The biaxial strain in the (100) plane at which CsPbBrCl2 (P4/mmm) reaches a given minimum direct gap

To find the biaxial strain in the (100) plane at which CsPbBrCl2 (P4/mmm) has a minimum direct gap of 1.998 eV (within 0.009 eV), calculations were run with r2SCAN using GPAW 26.7.0. The data set contains runs for -3, -2, -1 and 0 %, and for no other settings.

Starting at 0 %, the calculation gives 2.052 eV. The search started at one end of the available settings. That first value is too high, so the remaining candidates all lie on one side, and −1 % comes next. Its result is 2.002 eV. The result is within the tolerance, so the search stops here.